Using PBEsol in VASP, I looked for the strain along [001] under uniaxial stress at which the mean nearest-neighbour distance of Fe2Ni2PdPt3 (Pmm2) equals 2.5841 Å to within 0.0008 Å. Only the following settings could be computed: -2.4, -1.6, -0.8 and 0 %.

My first run, at 0 %, gives 2.5885 Å. So far the value was too high. It is well established that stretching a crystal usually moves its atoms apart, so the next setting to try was −1.6 %, and it gave 2.5781 Å. Drawing a straight line through the last two results, I expect the target near −0.68 %. I ran the closest available setting, −0.8 %, and got 2.5840 Å. Since this is within the tolerance, there was no need for another run.

Laid out in one place, and in the order in which they were made, the runs look like this.

```
strain (%)  mean nearest-neighbour distance (Å)
0                                        2.5885
−1.6                                     2.5781
−0.8                                     2.5840
```